To find a crystal among 8 crystals of space group P-3m1 with a shear modulus of 27.73 GPa, within 4.00 GPa, the candidates were calculated one by one with MACE-MPA-0, using MACE. For each candidate, the volume per atom from earlier calculations is collected in the table below.

\begin{tabular}{lr}
\hline
candidate & volume per atom (Å³) \\
\hline
TaNb2Ru9 & 15.07 \\
Hf5NbN6 & 11.55 \\
HfMoN2 & 11.27 \\
Mg2Cd4Se3S3 & 21.24 \\
Ti4CN3 & 9.92 \\
Ba3ZrRu2O9 & 14.01 \\
Ba3CaRu2S9 & 24.36 \\
TiTaC & 13.43 \\
\hline
\end{tabular}

Among crystals of space group P-3m1, earlier results had shown that a larger volume per atom was mostly accompanied by a lower shear modulus. I used this to choose the next candidate.

1. Starting with TaNb2Ru9, the shear modulus was found to be 105.36 GPa.
2. The result was too high. A candidate with a larger volume per atom was therefore chosen, Ba3CaRu2S9 at 24.36 Å³, and it gave 14.22 GPa.
3. The value fell short of the target, and Mg2Cd4Se3S3, whose volume per atom of 21.24 Å³ was smaller, was calculated next. It gave 27.93 GPa.

This crystal therefore matched the target of 27.73 GPa, and the search was complete after three runs.